At which strain along [100] under uniaxial stress does the minimum direct gap of InAlN2 (P-4m2) come to 1.207 eV, within 0.006 eV? The question was answered with SOGGA11 calculations carried out in VASP. Runs are available at 0, +1, +2 and +3 % and at no other settings, which means the setting in question can only be one of these.

The first run, at 0 %, gives 1.294 eV. The first run sat at one end of the available settings, and its value came out too high. That left settings on one side only, so the search moved to +1 %, which gave 1.260 eV. A straight line through the last two runs reaches the target at about +2.6 %, so the nearest available setting, +3 %, is taken next and gives 1.196 eV. Because the target lies between the values found at +1 % and +3 %, the next setting is +2 %, where the result is 1.227 eV. No available setting met the tolerance. The target 1.207 eV lies between the results for +2 % and +3 %, which are neighbours among the settings, but neither came close enough. The nearer of the two is +3 %, at 1.196 eV, and a straight line between the two results reaches the target at about +2.6 %.

The following table gathers these runs, ordered as they were performed.

```
strain (%)  minimum direct gap (eV)
0                             1.294
1                             1.260
3                             1.196
2                             1.227
```